Search over strain along [0001] under uniaxial stress for the band gap of ZnPbSeS (P3m1)

Sought: the strain along [0001] under uniaxial stress that gives ZnPbSeS (P3m1) a band gap of 0.26 eV ± 0.02 eV. Method: rev-vdW-DF2. Program: VASP. Calculations are available only at -1.5, 0, +1.5 and +3 %.

The first run, at 0 %, gives 0.32 eV. Too high, and with a single point the direction is undetermined. A second run at +1.5 % yields 0.42 eV. The straight line through the previous two results meets the target at roughly −0.9 %, so the next run is at −1.5 %, the closest setting available. It gives 0.22 eV. No available setting reaches 0.26 eV within the tolerance. The two results that enclose it come from the neighbouring settings −1.5 % and 0 %. −1.5 % is the closer one, with 0.22 eV. Linear interpolation places the target at about −0.9 %.